### Screening crystals of space group P6_3mc for a target maximum zone-centre phonon frequency without LO shift

To find a maximum zone-centre phonon frequency without LO shift of 332.7 cm⁻¹ within 30.0 cm⁻¹ among 11 crystals of space group P6_3mc, we calculated the candidates one at a time with PBEsol in GPAW 26.7.0. Earlier calculations have already provided the volume per atom for all candidates. They are:

| candidate | volume per atom (Å³) |
|---|---|
| SiPbC2 | 13.953 |
| MoSiC2 | 11.492 |
| HgTe | 34.575 |
| CaAlPO | 17.342 |
| RbSnAs | 32.710 |
| AlTlCO | 13.297 |
| KHgSb | 38.520 |
| Li6ZnS4 | 15.978 |
| LiTlGe | 21.553 |
| VInC2 | 13.636 |
| NbSiC2 | 12.159 |

The choice is guided by earlier results for crystals of space group P6_3mc, where the maximum zone-centre phonon frequency without LO shift is mostly lower when the volume per atom is larger.

Starting with RbSnAs, we get 211.1 cm⁻¹.

That is too low, so next comes a crystal with a smaller volume per atom: LiTlGe, at 21.553 Å³. It gives 213.3 cm⁻¹.

The result is below the target, so the next candidate should have a smaller volume per atom. CaAlPO, with 17.342 Å³, comes out at 779.6 cm⁻¹.

After three runs, the search ends without a match. Going by the results so far and the rule behind the search, the crystal we want should have a volume per atom between 17.342 Å³ and 21.553 Å³, but none of the untried candidates falls in that range. The nearest result was LiTlGe's, at 213.3 cm⁻¹.